A search among crystals that contain nickel for a prescribed longitudinal speed of sound

Among 14 crystals that contain nickel, a crystal is sought whose longitudinal speed of sound equals 6.9 km/s to within 0.1 km/s. Candidates are calculated one after the other with PET-OMat-S in UPET.

The volume per atom of each candidate is known from earlier calculations and is listed below.

```
candidate,volume per atom (Å³)
NiS (P4_2/mmc),15.837
NbCoNiIr (Pmmm),13.347
CoNiP2 (Pmma),12.208
Ni2Cu2Ir (R-3m),12.179
Co2Ni9Pt (P-3m1),11.273
Li2NiAs2 (Cmcm),16.665
ZnNi2Re (Pmmm),12.575
NiPt3W (Cm),14.660
Ni3CuSn2Bi (Cm),17.519
MnNiTeSe (P3m1),18.787
Ti2Ni (antifluorite),16.640
NiSe (zinc blende),18.840
CoNi3B2 (Fmm2),8.686
Ni5PdSn2 (Pmm2),13.556
```

Earlier results for crystals that contain nickel show that those with a larger volume per atom mostly have a lower longitudinal speed of sound. This guides the choice of candidates. The first candidate is NbCoNiIr, whose longitudinal speed of sound comes out as 5.7 km/s. Since the value is too low, a candidate with a smaller volume per atom follows, namely CoNi3B2 with 8.686 Å³. The calculation gives 6.9 km/s. Having reached the target after two runs, the search ends with this crystal.